This entry searches 9 crystals that contain phosphorus for a minimum optical phonon frequency of 34 cm⁻¹ within 5 cm⁻¹, calculating one candidate at a time by PET-OMat-S in UPET 0.3.1.

For each candidate, the table gives its bulk modulus from earlier calculations.

| candidate | bulk modulus (GPa) |
|---|---|
| Al4PN3 (Pm) | 145.06 |
| Al6Sb3As2P (P3m1) | 57.19 |
| Cu3PS3 (R3c) | 45.78 |
| Al7Sb2As2P3 (R3m) | 64.19 |
| AlGa2In2P5 (Imm2) | 69.71 |
| TaCrMo2P4 (Pmm2) | 199.27 |
| GaBP2 (P-4m2) | 110.45 |
| InBAsP (Pmn2_1) | 81.94 |
| Al3P2N (Imm2) | 100.70 |

In earlier results for crystals that contain phosphorus, crystals with a higher bulk modulus mostly had a higher minimum optical phonon frequency. I rely on this when picking the next candidate.

Beginning with AlGa2In2P5, I get 57 cm⁻¹.

The value exceeds the target. Next comes Cu3PS3, with a lower bulk modulus of 45.78 GPa, and it gives 22 cm⁻¹.

The linear estimate through the last two points is a bulk modulus of 53.98 GPa. The nearest candidate still open is Al6Sb3As2P, with 57.19 GPa. The result is 36 cm⁻¹.

So this is the crystal the search was meant to find.